Target: a bulk modulus of 153 GPa for ZnSiN2 (P3m1), within 1 GPa. Variable: share of Zn replaced by Mg. Method: PBE in the unnamed plane-wave code. Runs are available only at 0, 33.3, 66.7 and 100 %.

The first run, at 33.3 %, gives 159 GPa. Too high. With one run the direction is unknown, so a second run is made at 0 %: 167 GPa. A straight line through the last two runs reaches the target at about 58 %. The nearest available setting, 66.7 %, gives 153 GPa. The target was 153 GPa. This result is within tolerance, and the search stops here.